### The transverse strain of Lu2S3 (Pnma) as a function of the strain along [001] under uniaxial stress

At which strain along [001] under uniaxial stress does the transverse strain of Lu2S3 (Pnma) reach 0.61 %, within 0.06 %? We answer this with a series of PET-OMat-S calculations in UPET 0.3.1. Only the settings -2, -1, +1 and +2 % were available for the calculations, and any answer must be drawn from them.

We begin at -1 %, which yields 0.28 %. The value so far was too low. Because a crystal that is stretched in one direction usually shrinks across it, the next run used -2 %, which gave 0.58 %. This lies within the tolerance, so the search ends here.